Setting the band gap of ZnSn3O4 (P4mm) by adjusting the pressure

For ZnSn3O4 (P4mm), I determine with rVV10 calculations in the unnamed plane-wave code the pressure at which the band gap comes to 0.978 eV within 0.040 eV. Calculations were feasible at 0, 1.5, 3, 4.5 and 6 GPa and at no other setting.

A first calculation at 0 GPa results in 1.245 eV. I began at an extreme of the setting range and obtained a value above the target. That left settings on one side only, and I continued with 1.5 GPa, which yielded 0.955 eV. This matches the target of 0.978 eV within the tolerance, so I stopped the search after two runs. By interpolation between the runs, a value of exactly 0.978 eV corresponds to roughly 1.38 GPa.